**Which of the crystals of space group P3m1 that contain ruthenium has the wanted basal-plane product of resistivity and mean free path**

Which of 12 crystals of space group P3m1 that contain ruthenium has a basal-plane product of resistivity and mean free path of 6.10 ×10⁻¹⁶ Ω m², within 0.20 ×10⁻¹⁶ Ω m²? The basal-plane product of resistivity and mean free path is calculated for one candidate at a time, with r2SCAN in the unnamed code.

For each candidate, the Fermi velocity is already known from earlier calculations. The values are:

| candidate | mean Fermi velocity (×10⁵ m/s) |
|---|---|
| NiCuRu2 | 3.258 |
| RhRu | 4.837 |
| TiAgIrRu | 2.508 |
| CuAgIrRu | 4.915 |
| NiCuRu | 3.269 |
| CuPtIrRu | 4.244 |
| CuAgRu | 4.116 |
| AgRhRu2 | 4.327 |
| Cu2AgRu | 4.482 |
| HfRuN | 3.705 |
| AgPt2Ru | 3.293 |
| TiRuCN | 3.281 |

For crystals of space group P3m1 that contain ruthenium, earlier results link Fermi velocity and basal-plane product of resistivity and mean free path. A higher Fermi velocity mostly means a smaller basal-plane product of resistivity and mean free path. The next candidate is chosen on that basis.

The first candidate is TiAgIrRu. Its basal-plane product of resistivity and mean free path comes out as 6.69 ×10⁻¹⁶ Ω m². Too high. So the next pick has a higher Fermi velocity. NiCuRu2, with 3.258 ×10⁵ m/s, gives 6.73 ×10⁻¹⁶ Ω m². The rule of thumb fails for NiCuRu2. Other factors besides the Fermi velocity matter. The search continues. With the result too high, the next pick was AgPt2Ru, whose Fermi velocity was higher at 3.293 ×10⁵ m/s. It gave 6.50 ×10⁻¹⁶ Ω m². The value is too high, so the search moves to a higher Fermi velocity. CuAgRu has 4.116 ×10⁵ m/s, and its result is 6.03 ×10⁻¹⁶ Ω m². The target was 6.10 ×10⁻¹⁶ Ω m². This crystal meets it. No further candidates are needed.